The question here is at which share of Sb replaced by As the transverse speed of sound of ScSb (rock salt) comes within 0.030 km/s of 2.633 km/s. I answered it with PET-OMAD-S calculations in UPET. The answer has to come from runs at 0, 25, 50, 75 and 100 %, as I cannot run at any other setting.

The first run, at 100 %, gives 3.165 km/s. At the extreme setting used first, the result was too high. I therefore turned to the remaining side and ran 50 %, which gives 2.809 km/s. Drawing a straight line through the last two points puts the target at about 25 %. At 25 %, the closest available setting, the result is 2.650 km/s. That result lies close enough to the target of 2.633 km/s, and the search stops after three runs.

The following table repeats each run described above, in the sequence in which it was made.

| share replaced (%) | transverse speed of sound (km/s) |
|---|---|
| 100 | 3.165 |
| 50 | 2.809 |
| 25 | 2.650 |